# BaO (rock salt): pressure required for a specified volume per atom

Calculations with LDA in Quantum ESPRESSO are used to find the pressure at which BaO (rock salt) has a volume per atom of 19.70 Å³, within 0.06 Å³. Only the settings 0, 1.5, 3 and 6 GPa are supported for runs.

Starting at 1.5 GPa, the run returns 19.99 Å³. 6 GPa is chosen next because the value is too high and pressure lowers the volume per atom. The calculation returns 19.13 Å³. Drawing a straight line through the last two results puts the target near 3.0 GPa. The next run uses 3 GPa and gives 19.68 Å³. With this result inside the tolerance, the workflow finishes after three runs.